## A search among crystals of space group F-43m for a given longitudinal speed of sound

Among 12 crystals of space group F-43m, we look for a longitudinal speed of sound of 4.093 km/s, within 0.200 km/s, and run PBEsol in VASP on one candidate at a time. The following table lists the mean atomic mass, known beforehand for every candidate.

\begin{tabular}{lr}
\hline
candidate & mean atomic mass (u) \\
\hline
MgZrAlIr & 83.68 \\
NbFeCoSi & 58.94 \\
Hf5GeN8 & 76.94 \\
CsRbPtCl6 & 69.57 \\
TiTaW2 & 149.12 \\
Li2GaRh & 46.63 \\
SiGeO4 & 27.45 \\
TiAlFeCo & 47.41 \\
TiAlRuW & 89.94 \\
ZrSiO4 & 30.55 \\
LuYCuOs & 129.41 \\
AlAgPtRu & 107.75 \\
\hline
\end{tabular}

Among crystals of space group F-43m, a higher mean atomic mass mostly goes with a lower longitudinal speed of sound, according to earlier results. The search uses this to pick the next candidate.

For Hf5GeN8, the first candidate, we obtain a longitudinal speed of sound of 6.028 km/s.

Since the value lies above the target, we choose a higher mean atomic mass and calculate AlAgPtRu (107.75 u), which gives 4.795 km/s.

A linear estimate from the last two results suggests a mean atomic mass of about 125.29 u. Among those left, LuYCuOs is closest with 129.41 u. Its result is 4.028 km/s.

This crystal meets 4.093 km/s, and the search concludes.